Which of these 12 crystals that contain copper has a density of 4.262 g/cm³, give or take 0.200 g/cm³? We work through them one by one with r2SCAN runs in GPAW.

The mean atomic mass of each candidate is already known:

\begin{tabular}{lr}
\hline
candidate & mean atomic mass (u) \\
\hline
CuIr3 (Cu3Au type) & 160.1 \\
CuAg2Sn (Pmn2\_1) & 99.5 \\
Cu2HgI4 (I-42m) & 119.3 \\
Cu3PS4 (P-43m) & 43.7 \\
Cu2SnBi (P-6m2) & 113.7 \\
Na2CuF4 (P2\_1/c) & 26.5 \\
InCuO2 (P6\_3/mmc) & 52.6 \\
ZnCu2 (I4/mmm) & 64.2 \\
Cu2Ge (Pnma) & 66.6 \\
TiNbCu4 (Amm2) & 65.8 \\
Al2Cu2TeSeS2 (P1) & 56.5 \\
LaCuO2 (R-3m) & 58.6 \\
\hline
\end{tabular}

Earlier results for crystals that contain copper show that those with a higher mean atomic mass mostly have a higher density, which helps pick the next candidate.

CuAg2Sn goes first and gives 9.530 g/cm³. The last result is above the target, so the search moves to a lower mean atomic mass. InCuO2, with 52.6 u, gives 6.368 g/cm³. Too high, so we chose Na2CuF4, with a lower mean atomic mass of 26.5 u. It gives 3.635 g/cm³. Drawing a straight line through the two latest points suggests a mean atomic mass near 32.5 u. So next is Cu3PS4 (43.7 u): 4.192 g/cm³. That settles it: this is the crystal we were looking for.